Among 12 crystals of space group Amm2 that contain oxygen, the aim is to find one with a band gap of 2.46 eV, within 0.10 eV, calculating one candidate at a time with PBEsol in SIESTA 5.4.2.

Listed in the following table is the formation energy of each candidate, as obtained in earlier calculations.

| candidate | formation energy (eV/atom) |
|---|---|
| Zr2HfSiO8 | -3.201 |
| Ti2SO3 | -2.665 |
| Zr2HfGeO8 | -3.010 |
| Ba4Co2Cu4Se3SO4 | -1.377 |
| ScTaPb2O6 | -2.522 |
| CaZnCd2O4 | -1.640 |
| Zr2NbSnO8 | -2.851 |
| Ba2CaZr2HfO9 | -3.564 |
| BaSrTa2O6 | -2.946 |
| Ba2Zr4SnPbO12 | -3.070 |
| TiWO5 | -2.629 |
| KNaTa2O6 | -2.809 |

For crystals of space group Amm2 that contain oxygen, earlier results indicate that a higher formation energy usually comes with a smaller band gap. The search uses this as a guide.

For Zr2HfSiO8, the first candidate, the band gap comes out as 3.42 eV. Too high a result points to a higher formation energy, and KNaTa2O6, at -2.809 eV/atom, is calculated next, yielding 2.07 eV. From a straight line through the last two points, a formation energy of about -2.922 eV/atom should meet the target. The nearest candidate left is BaSrTa2O6, at -2.946 eV/atom, giving 0.00 eV. Contrary to expectation, the value for BaSrTa2O6 moves away from the target. Clearly formation energy is not the only factor, and the search continues. With the value too low, Ba2Zr4SnPbO12 follows, having a lower formation energy of -3.070 eV/atom. It gives 2.93 eV. The result is too high, so the next candidate should have a higher formation energy: Zr2HfGeO8, at -3.010 eV/atom, which gives 2.48 eV. The tolerance is satisfied, which identifies this crystal as the one the search was looking for.